For 16 crystals that contain copper, the question is which one has a maximum zone-centre phonon frequency without LO shift of 195.84 cm⁻¹, give or take 20.00 cm⁻¹. The maximum zone-centre phonon frequency without LO shift of each candidate is calculated in turn with MACE-MPA-0 in MACE. Listed below is the mean nearest-neighbour distance of the candidates, as found in earlier calculations.

| candidate | structure | mean nearest-neighbour distance (Å) |
|---|---|---|
| InCuO | Aem2 | 2.01 |
| Al4NiCu2 | R3m | 2.58 |
| CoCuSbAs | P3m1 | 2.47 |
| CuPtS2 | P-3m1 | 2.51 |
| AlCuPt | P3m1 | 2.55 |
| NiCu4 | R-3m | 2.53 |
| ScHfCu2 | P4/mmm | 2.79 |
| Cu4As2Se | P-6m2 | 2.36 |
| ZnCuPb2O4 | P4/mmm | 2.05 |
| Ca2GaCuTe4 | I-42m | 2.78 |
| Al2CuB6 | C2/m | 1.91 |
| AlNiCuRu | F-43m | 2.53 |
| Al2Cu2SeS3 | C2 | 2.31 |
| V3Cu3Sn2 | P-6m2 | 2.59 |
| Cu3Ag3Sn2 | R-3m | 2.69 |
| CuPd | CsCl type | 2.62 |

Within crystals that contain copper, earlier results point to a lower maximum zone-centre phonon frequency without LO shift for those with a larger mean nearest-neighbour distance, in most cases. This serves as a guide in the search.

1. The first candidate is AlCuPt, and its maximum zone-centre phonon frequency without LO shift comes out as 334.55 cm⁻¹.
2. With the result too high, Ca2GaCuTe4 follows, having a larger mean nearest-neighbour distance of 2.78 Å. It gives 191.26 cm⁻¹.

That makes it the crystal sought, and the search stops after two runs.